**Finding the biaxial strain in the (001) plane at which VGaSb4O10 (Cm) reaches a target minimum direct gap**

Which biaxial strain in the (001) plane gives VGaSb4O10 (Cm) a minimum direct gap of 2.064 eV? We accept results within 0.010 eV. The calculations use VASP 6.6.1 with PBE. Only a fixed set of settings can be used. These are -2.4, -1.6, -0.8 and 0 %.

The first setting is 0 %. It gives 2.192 eV. The first run used the setting at one end of the range, and its result was too high. Only settings on one side remain. The next run uses -1.6 % and gives 2.065 eV. The result lies within the tolerance of the target value. We stop.